The aim is to find, among 10 crystals that contain gallium, a crystal with a volume per atom of 23.38 Å³, to within 0.70 Å³. Each candidate is calculated in turn with PBE in the unnamed code. Each candidate's mean atomic mass is known in advance. The table gives it.

```
candidate,structure,mean atomic mass (u)
GaGeO,P4/mmm,53
ScGa5S,R-3m,61
GaO4,I4/mmm,27
GaP,P6_222,50
Ga2Cl3,Pn-3m,49
ScGa4,P4/mmm,65
GaSe2,fluorite,76
GaSb2,rutile,104
GaH2,fluorite,24
Cs2Ga,P6/mmm,112
```

Guide for the choice: in earlier results for crystals that contain gallium, crystals with a higher mean atomic mass have mostly had a larger volume per atom.

1. The first candidate is GaGeO, and its volume per atom comes out as 15.13 Å³.
2. That is too low, so I turn to a crystal with a higher mean atomic mass: ScGa4, at 65 u. It gives 20.39 Å³.
3. Fitting a straight line to the last two results gives a mean atomic mass of about 72 u. The nearest candidate left is GaSe2, at 76 u, which gives 22.90 Å³.

That puts it within the tolerance of the target, so this is the crystal sought, found after three runs.